Locating a required band gap among crystals that contain phosphorus

Among 14 crystals that contain phosphorus, a crystal with a band gap of 2.65 eV, within 0.10 eV, is sought. Candidates are calculated one after another with mBJ, using VASP 6.6.1. Prior to these calculations, the structures had been relaxed with PBE.

The candidates are listed below together with their mean atomic mass, which is known in advance.

```
candidate,structure,mean atomic mass (u)
Al2SbP,Cm,51.67
Sr2CdP2,Ibam,69.92
Ga6P5N,C222,48.93
In6SbAs4P,R3,95.11
Al2Ga2AsP3,Amm2,45.16
In4AsPO10,P1,45.32
Al6GaBP8,P-42m,30.64
TaNbP2,Imm2,83.95
GaInP2,R3m,61.62
AlInP2,R3m,50.94
InBAsP,R3m,57.88
In2AsP,R3m,83.88
LiPS3,C2/m,26.82
Zr2Co2SbP,R3m,75.51
```

For crystals that contain phosphorus, the band gap is mostly smaller where the mean atomic mass is higher, according to earlier results. This relation informs the selection.

1. Beginning with GaInP2, the calculation yields a band gap of 1.50 eV.
2. To bring the result up, a candidate with a lower mean atomic mass is needed. The next calculation is for Al2Ga2AsP3, with a mean atomic mass of 45.16 u, and gives 2.19 eV.
3. The straight line defined by the two most recent results reaches the target at a mean atomic mass near 34.19 u. Accordingly, Al6GaBP8 is calculated next, its mean atomic mass of 30.64 u being the closest among those left. The result is 2.06 eV.
4. Against the expected tendency, Al6GaBP8 takes the result further from the target. The mean atomic mass evidently does not determine the outcome alone, and the search goes on. As the value is too low, a candidate with a lower mean atomic mass is selected, namely LiPS3, with 26.82 u. Its result is 2.65 eV.

This lies within the tolerance, and the crystal is accordingly the one being looked for.